# Searching crystals of space group P-6m2 for a wanted minimum direct gap

Which of 8 crystals of space group P-6m2 has a minimum direct gap of 1.39 eV, within 0.03 eV? The minimum direct gap is calculated with WC in SIESTA, one candidate at a time. For each candidate, the mean nearest-neighbour distance was obtained in earlier calculations. The values are collected here.

| candidate | mean nearest-neighbour distance (Å) |
|---|---|
| SiGe | 2.3934 |
| MgZnO2 | 2.0100 |
| AlGaIn2O6 | 1.9702 |
| LiO | 1.8062 |
| Sc5AlN6 | 2.1058 |
| KCaCO3F | 1.7742 |
| GaInBi2O6 | 2.1066 |
| Mg2ScSe3F | 2.5668 |

The choice is guided by earlier results for crystals of space group P-6m2, where a smaller minimum direct gap is mostly found together with a larger mean nearest-neighbour distance.

First, LiO is calculated, giving 2.07 eV.

Since the result is too high, we pick a crystal with a larger mean nearest-neighbour distance, namely AlGaIn2O6 (1.9702 Å), and get 1.95 eV.

The result is too high, so the search moves to a larger mean nearest-neighbour distance. For Sc5AlN6, with 2.1058 Å, the value is 1.39 eV.

Here the search ends, since this is the crystal we wanted.